The aim is to find the biaxial strain in the (010) plane at which the minimum direct gap of HfCd4SnO8 (P2/m) reaches 0.79 eV, within 0.01 eV. Calculations with PBE in GPAW are used to answer this. Runs can be performed at -1, -0.5, 0, +0.5 and +1 %, and at no settings in between.

At 0 %, the first calculation gives a value of 0.88 eV. The result exceeds the target, and one run is not enough to tell which way to go. At +0.5 %, the second run yields 0.83 eV. From the last two runs, a linear estimate puts the target at about +0.90 %. The closest setting available is +1 %, and there the result is 0.79 eV. This meets the target of 0.79 eV within the tolerance, so the search stops after three runs.